Reaching a wanted mean nearest-neighbour distance in FeCo2NiB4 (Amm2): a scan of the strain along [001] under uniaxial stress

For FeCo2NiB4 (Amm2), the strain along [001] under uniaxial stress is varied until the mean nearest-neighbour distance reaches 1.956 Å within 0.001 Å, with each run calculated by PBEsol in VASP. The choice is limited to -1.2, 0, +1.2 and +2.4 %, because runs were possible only at these settings.

A first run at -1.2 % results in 1.933 Å.

Up to this point the value was too low. It is known that stretching a crystal usually moves its atoms apart, so the search moved to +1.2 % and obtained 1.956 Å. This is within the tolerance, so the search ended after two runs.